**Selecting from crystals of space group P-31c a crystal with a chosen mean nearest-neighbour distance**

Here the search runs over 8 crystals of space group P-31c. The aim is a mean nearest-neighbour distance of 2.1378 Å, within 0.0200 Å, and each candidate is calculated separately with MACE-MPA-0 in MACE 0.3.16.

The following table lists the known mean atomic mass of every candidate.

```
candidate	mean atomic mass (u)
Pb6O	179.9
CaLiAlF6	20.9
LiGaPdCl6	44.0
Li2MnF6	20.3
LiGaPtCl6	53.8
Ag5HgSbO6	73.7
LiGaNiCl6	38.7
PbSbAsO6	55.5
```

For crystals of space group P-31c, previous results indicate that the mean atomic mass and the mean nearest-neighbour distance tend to rise together, those with a higher mean atomic mass mostly having a larger mean nearest-neighbour distance. We use this to pick candidates.

The first candidate is Li2MnF6, whose mean nearest-neighbour distance comes out as 1.9034 Å. Too low. Following the rule of thumb, we choose PbSbAsO6, whose mean atomic mass of 55.5 u is higher, and find 1.9759 Å. Since the value is too low, the next candidate is Ag5HgSbO6, with a higher mean atomic mass of 73.7 u. Its result is 2.1326 Å. Since the result is within the tolerance, the search has found its crystal.